The question here is which of 11 crystals of space group Pm has a minimum direct gap of 0.26 eV, within 0.06 eV. The minimum direct gap is calculated one candidate at a time with PBEsol in VASP 6.6.1.

The volume per atom of each candidate is already known from earlier calculations and is listed in the table below.

| candidate | volume per atom (Å³) |
|---|---|
| ZnAl2SnN4 | 11.9 |
| ZnCd2HgS4 | 23.5 |
| ZnCd2HgSe4 | 26.9 |
| TaNbP2O8 | 13.0 |
| ZnCd2HgTe4 | 32.7 |
| Zn2CdGeO4 | 12.9 |
| Al3In2B3N8 | 9.6 |
| Ga7BN8 | 10.5 |
| ZnGa2In2CdO8 | 12.2 |
| Mg3Cd5O8 | 14.5 |
| AlGa3SbAs3 | 24.2 |

For crystals of space group Pm, previous calculations suggest that a larger volume per atom usually goes together with a smaller value of the minimum direct gap. The search made use of this trend.

The search starts with Mg3Cd5O8, which gives 0.55 eV. The result lies above the target, so ZnCd2HgS4 is tried next, as its volume per atom is larger (23.5 Å³). It gives 0.71 eV. Against the rule of thumb, ZnCd2HgS4 gives a value further from the target. So the volume per atom is only a rough guide, and more candidates are tried. Since the result is above the target, a crystal with a larger volume per atom is chosen next. This is AlGa3SbAs3, whose volume per atom is 24.2 Å³, and it gives 0.27 eV. With this value inside the tolerance, this crystal is the one that was looked for.